Which share of Si replaced by Al gives PdPt2IrSi4 (Pm) the wanted lattice parameter c

We searched for the share of Si replaced by Al that gave PdPt2IrSi4 (Pm) a lattice parameter c of 6.0814 Å, within 0.0060 Å. The calculations used PET-OMat-S in UPET 0.3.1. Runs were possible only at 0, 6.25, 12.5 and 25 %.

The first run was at 0 %. It gave 6.0454 Å. The first run sat at the edge of the available settings, and its value came out too low. That left one side to search. 6.25 % came next and gave 6.0802 Å. That fell within the tolerance. No further run was needed.